The aim is to find the share of Ga replaced by In at which the lattice parameter a of Ga3AsP2 (Cc) reaches 7.1405 Å, within 0.0300 Å. This is determined from r2SCAN calculations in VASP 6.6.1. Results can be obtained for 0, 33.3, 66.7, 83.3 and 100 %, and for no setting in between or beyond.

The search begins at 33.3 %, which gives 6.9413 Å. Too low so far. To find out which way to go, a second run is made at 83.3 %, with the result 7.2234 Å. Fitting a straight line to the last two results puts the target near 69 %. The run is made at 66.7 %, the nearest available setting, giving 7.1288 Å. This is within the tolerance, and the search ends here.

Runs described in this section are collected below in the order they were carried out.

| share replaced (%) | a (Å) |
|---|---|
| 33.3 | 6.9413 |
| 83.3 | 7.2234 |
| 66.7 | 7.1288 |